## Finding the biaxial strain in its plane that gives SiP (single layer) the wanted minimum direct gap

To find the biaxial strain in its plane that gives SiP (single layer) a minimum direct gap of 2.26 eV (within 0.01 eV), I ran GPAW with r2SCAN at several settings. The calculations can only be done at -2, -1, 0, +1 and +2 %, so those are the values to pick from.

The starting point was 0 %, which gave 2.16 eV. That is too low. One run doesn't tell which way to go, so I ran a second one at +1 %. It gave 2.04 eV. A straight line through the last two runs reaches the target at about -0.8 %. The nearest available setting is -1 %. It gave 2.26 eV. This lies within the tolerance of the target. The search took three runs.